There are 9 crystals with the cubic perovskite structure to choose from. We want one with a bulk modulus of 74 GPa, give or take 6 GPa. We calculate one candidate at a time with PBE in ABINIT. For each candidate, the formation energy is already known from earlier calculations. The table shows these values.

```
candidate	formation energy (eV/atom)
TiGeO3	-1.973
CsPbI3	-1.144
NaZnF3	-2.469
RbPbI3	-1.080
CsBaI3	-1.800
BaSnO3	-2.134
BaTiO3	-3.089
TlPbI3	-0.659
CsSrI3	-1.779
```

For crystals with the cubic perovskite structure, earlier results show that the formation energy and the bulk modulus mostly move in opposite ways. So a higher formation energy points to a lower bulk modulus. I chose candidates with this in mind. The first candidate is CsBaI3. Its bulk modulus comes out as 11 GPa. The result is below the target. The next candidate should have a lower formation energy. We choose NaZnF3, at -2.469 eV/atom. It gives 74 GPa. This is within the tolerance. So this crystal is the one, found after two runs.